Finding the biaxial strain in the (100) plane that gives TaNb2VO10 (Amm2) a chosen band gap

The aim here is to find the biaxial strain in the (100) plane at which the band gap of TaNb2VO10 (Amm2) reaches 1.677 eV, to within 0.010 eV. This was done with calculations using PBEsol in Quantum ESPRESSO. Only a fixed set of settings was available for the calculations, namely -1, 0, +1 and +2 %, so the answer has to be one of these.

Starting at 0 % gives a value of 1.846 eV. Since this is too high and a single run gives no direction, a second run followed at -1 %, giving 1.897 eV. This moved away from the target, so I went in the opposite direction to +1 %, which gives 1.761 eV. The last two runs, joined by a straight line, point to about +2.2 %. At +2 %, the closest setting to that, the value is 1.677 eV. Since this is within the tolerance, the search stopped at this point, having taken four runs.